## Finding the strain along [110] under uniaxial stress that gives LiHO (P4/nmm) the wanted volume per atom

The task here is to find the strain along [110] under uniaxial stress at which LiHO (P4/nmm) has a volume per atom of 8.12 Å³, allowing 0.01 Å³ either way. The calculations use PBEsol+D3(BJ)-ATM in the unnamed code. For this question, I am limited to -2.4, -1.6, -0.8 and 0 %.

The first run, at 0 %, gives 8.18 Å³.

My result is too high at this point. Since stretching a crystal usually gives it more volume, the next setting should be -1.6 %. It gives 8.12 Å³.

The result is close enough to the target, so I end the search after two runs.